The aim is to find the pressure at which the mean nearest-neighbour distance of Si3N4 (I-43d) reaches 1.7289 Å, within 0.0020 Å. Calculations with WC in SIESTA are used to answer this. Calculations are available only at the settings 0, 4, 8, 12 and 16 GPa.

At 0 GPa, the first calculation yields 1.7538 Å. It is established that pressure usually brings the atoms closer together. Since the value so far is too high, the search moved to 8 GPa, where the calculation gave 1.7374 Å. A straight line fitted to the previous two runs crosses the target at about 12.1 GPa. The next calculation uses the closest available setting, 12 GPa, and yields 1.7300 Å. Since this value is within the tolerance of the target value, no further runs are needed.